Here's the question. At what biaxial strain in the (001) plane does the volume per atom of ZrTi2VC4 (Pmmm) reach 10.243 Å³, within 0.030 Å³? We answer it with PBE calculations in GPAW 26.7.0. The choices are -3.6, -2.4, -1.2 and 0 %. Those are the only settings we can run.

The first run is at 0 %, and it gives 10.612 Å³.

Our value is too high. Because stretching a crystal usually gives it more volume, the next step is −2.4 %. It gives 10.248 Å³.

That is within the tolerance. We stop here.